At which strain along [010] under uniaxial stress does the density of Rh2Sn (Pnma) come to 11.041 g/cm³, within 0.004 g/cm³? Calculations with PET-OMat-S in UPET answer this. The accessible settings are limited to -1, 0, +1 and +2 %.

The first run, at 0 %, gives 11.104 g/cm³. Value so far: too high. Known behaviour: stretching a crystal usually lowers its density. Next setting: +1 %, result 11.073 g/cm³. By a linear estimate, the target lies at about +2.0 %. Running at the nearest available setting, +2 %, gives 11.043 g/cm³. This is within tolerance of the target, and the search ends.